Finding the biaxial strain in the (001) plane that gives Hf3Ti2TaN6 (C2/m) a set density

The density of Hf3Ti2TaN6 (C2/m) depends on the biaxial strain in the (001) plane. We look for the setting that gives 12.19 g/cm³, within 0.03 g/cm³. Each run uses PBEsol in VASP. Our data set gives results at -4.5, -3, -1.5 and 0 % only.

We begin with 0 %. This gives 11.71 g/cm³.
Physics points the way here: stretching a crystal usually lowers its density. With the value too low, we pick -1.5 %. The result is 11.95 g/cm³.
We draw a straight line through the last two results. It hits the target near -3.0 %. We run at -3 %, the closest setting, and get 12.18 g/cm³.
That is close enough to 12.19 g/cm³, and we stop here after three runs.